We search 13 crystals of space group P-3m1 for one with a Debye temperature of 507 K, within 10 K, and calculate the Debye temperature with MACE-MPA-0 in MACE 0.3.16 for one candidate at a time.

Earlier calculations give the volume per atom for each candidate, as the table lists.

```
candidate   volume per atom (Å³)
Y2CuAgO4                   16.55
HfTi2Pb3O9                 13.29
Zr2Hf2CN3                  12.26
Ti2MoN3                     9.79
PtRu5                      14.30
Ti2NbN3                     9.96
LuGa2InO6                  12.05
MnFe3Co2                   11.50
CuAuSn2                    21.63
KBa2Ta3O9                  13.80
ScCrAu2O4                  13.40
NbMnP2                     14.24
BaSr2Nb3O9                 13.81
```

The search relies on earlier results for crystals of space group P-3m1, in which a larger volume per atom mostly comes with a lower Debye temperature.

1. Our first calculation, for Ti2NbN3, yields a Debye temperature of 730 K.
2. To bring the value down, we take NbMnP2, a crystal with a larger volume per atom of 14.24 Å³. The result is 530 K.
3. A linear estimate from the last two results suggests a volume per atom of roughly 14.73 Å³. The closest remaining candidate is PtRu5, with 14.30 Å³, whose calculation yielded 503 K.

With this result the crystal matches 507 K, and the search stops after three runs.